This section describes a search among 10 crystals of two elements for an effective electron mass of 0.387 mₑ, allowing 0.020 mₑ. Candidates are calculated one at a time with PBEsol in FLEUR. These calculations start from structures relaxed with r2SCAN, not with the method used for the properties themselves.

The table below lists the band gap of each candidate, as known from earlier calculations.

| candidate | structure | band gap (eV) |
|---|---|---|
| KF | rock salt | 6.1 |
| SiC | zinc blende | 1.2 |
| PtS | P4_2/mmc | 0.4 |
| GaP | wurtzite | 1.3 |
| BN | zinc blende | 4.3 |
| AgCl | rock salt | 0.7 |
| ZnO | P4_2/mnm | 0.7 |
| GaAs | zinc blende | 0.4 |
| K3Sb | P6_3/mmc | 0.4 |
| Cu2Se | Pn-3m | 1.6 |

Among crystals of two elements, a larger band gap mostly goes with a larger effective electron mass, as earlier results show. This tells us which candidates to try first.

1. Starting with ZnO, we obtain an effective electron mass of 0.150 mₑ.
2. Since the value is too low, we choose Cu2Se, which has a larger band gap of 1.6 eV. The calculation yields 0.344 mₑ.
3. We are below the target, so a crystal with a larger band gap comes next. For BN, with 4.3 eV, the value is 0.381 mₑ.

The result agrees with the target within the tolerance, so the search ends with this crystal.